Pt2MoSi3 (Pmc2_1): the biaxial strain in the (001) plane for a given mean nearest-neighbour distance

The question is which biaxial strain in the (001) plane brings the mean nearest-neighbour distance of Pt2MoSi3 (Pmc2_1) to 2.4406 Å within 0.0010 Å. It is answered by runs with PET-OMAD-S in UPET. The available settings are limited to -1, 0, +1 and +2 %.

At 0 %, the first calculation gives 2.4343 Å. So far the value is too low. It is known that stretching a crystal usually moves its atoms apart. This points to +2 % as the next setting. The result is 2.4486 Å. The linear estimate from the last two runs is about +0.9 %. The next run uses the nearest available setting, +1 %, and gives 2.4413 Å. The result is close enough to the target. No further runs are needed.